Out of 11 crystals of space group R3m, the aim was to find one with a shear modulus of 20.4 GPa, allowing 4.0 GPa. Candidates were calculated one after another with MACE-MPA-0 in MACE. The table below lists the volume per atom of each candidate, taken from earlier calculations.

```
candidate,volume per atom (Å³)
ZnIrAs2,22.3
Sc2Hf3C4O,12.5
Sc4ZnCdO8,13.1
Ga4InP5,22.0
HfTa7C5,13.2
Fe2Co3Pt3,13.4
CaZnPt3O8,12.9
HfMoCN,11.0
MgCd4O5,16.1
Mg2Zn3Se4S,24.4
Al2Ga3SbP4,22.3
```

The choice was guided by earlier results for crystals of space group R3m: among them, a larger volume per atom mostly came with a lower shear modulus.

The first candidate was CaZnPt3O8, whose shear modulus came out as 32.0 GPa. Since the last result was too high, a candidate with a larger volume per atom was taken. For Fe2Co3Pt3 (13.4 Å³), 66.7 GPa was obtained. For Fe2Co3Pt3, the result went the wrong way despite the rule of thumb. Clearly volume per atom was not all that mattered, and the search continued. Since the last result was too high, a candidate with a larger volume per atom was taken. For MgCd4O5 (16.1 Å³), 20.7 GPa was obtained. With the value inside the tolerance around the target of 20.4 GPa, this crystal was the answer, found after three runs.